We are looking among 8 crystals that contain manganese for one with a maximum lasting d-shell moment of 4.9 μB, to within 0.1 μB. Each candidate is calculated separately with PBEsol+DMFT in w2dynamics 1.1.5 on the bands of Quantum ESPRESSO 7.5. Keep in mind that the geometries were taken from an r2SCAN relaxation done beforehand. DMFT describes the paramagnet at 600 K.

The following table collects the maximum instantaneous d-shell moment of the candidates from earlier calculations.

| candidate | structure | max. instantaneous moment of a d shell (μB) |
|---|---|---|
| Sr3Mn2O5 | Immm | 4.6 |
| MnIr | P4/mmm | 3.3 |
| Mn4Ga5Ni | P4/mmm | 3.2 |
| MnNi3 | I4/mmm | 3.6 |
| MnCd2Re5Ge4 | Cmmm | 3.3 |
| Mn2GaAgSe4 | I-42m | 4.8 |
| MnAlNi2 | Heusler | 3.6 |
| MnCo5Pd2 | I4/mmm | 3.8 |

A useful guide for crystals that contain manganese: in earlier results, a larger maximum instantaneous d-shell moment mostly came with a larger maximum lasting d-shell moment. We choose candidates with this in mind.

We begin with MnCd2Re5Ge4 and obtain 3.1 μB.

That is too low, so next we take a crystal with a larger maximum instantaneous d-shell moment: Mn2GaAgSe4, whose maximum instantaneous d-shell moment is 4.8 μB. It gives 4.8 μB.

That is within the tolerance, so this is the crystal we were looking for.